The task was to determine at which thickness of a film with (110) faces Al2CoRu (P4/mmm) has a mean nearest-neighbour distance of 2.4496 Å to within 0.0010 Å. I answered it with SevenNet-l3i5 runs in SevenNet 0.13.0. In this setup, runs are possible only at 4.1, 6.2, 8.2 and 10.3 Å.

I started at 6.2 Å and obtained 2.4537 Å. The value is above the target. To find the direction, I tried 10.3 Å, which gave 2.4699 Å. That moved away from the target. I turned to the other side and tried 4.1 Å, which gave 2.4491 Å. The result lies within the tolerance of the target, so no further runs are needed.